The following question is considered: at which biaxial strain in the (001) plane is a density of 10.34 g/cm³ obtained for HfO2 (Pca2_1), within 0.03 g/cm³? It is answered by calculations with PBEsol in VASP. The settings open to calculation are restricted to -1.2, 0, +1.2 and +2.4 %.

The starting point is 0 %, for which 10.70 g/cm³ is found. Because the current result is too high and stretching a crystal usually lowers its density, the search proceeds to +1.2 %. The value found there is 10.53 g/cm³.

A straight line drawn through the last two points meets the target at about +2.5 %. The next run is carried out at the nearest available setting, +2.4 %, with the result 10.35 g/cm³. Since this falls within the tolerance, the search is complete, three runs having been made.